At which biaxial strain in the (0001) plane does the minimum direct gap of Y2MgTe4 (P-6m2) come to 1.20 eV, within 0.01 eV? This was determined from PBE calculations in GPAW. The available settings are limited to -1, 0, +1 and +2 %.

Starting at 0 %, the result is 1.12 eV. Because the value lies below the target and the direction is unknown after one run, a run at +2 % followed. It gives 1.20 eV. This falls within the tolerance, so the search is complete after two runs.